Mean nearest-neighbour distance of BiFeO3 (R3c) as a function of pressure

For BiFeO3 (R3c), the pressure is varied until the mean nearest-neighbour distance reaches 1.990 Å, within 0.003 Å. Each value comes from PET-OMat-S in UPET 0.3.1. Runs are only possible at the settings 0, 5, 10, 15 and 20 GPa.

We start at 0 GPa and obtain 2.060 Å.
So far the result is too high. It is known that pressure usually brings the atoms closer together, so 10 GPa is the next setting to try. It gives 2.045 Å.
The last step went the right way but not far enough, so the next run is at 20 GPa. It gives 1.992 Å.
This matches the target of 1.990 Å within tolerance. The search stops after three runs.